We seek the pressure for which the density of BaTi2PbO6 (Amm2) equals 7.097 g/cm³ within 0.030 g/cm³. The calculations are done with PET-OMat-S using UPET. Calculations could be carried out at 0, 3, 6 and 9 GPa and at no other settings.

We begin at 0 GPa. The result is 6.676 g/cm³.

The result so far is too low. It is known that pressure raises the density. The next run therefore uses 6 GPa. It gives 7.076 g/cm³. The result falls within the tolerance. In total, the search took two runs.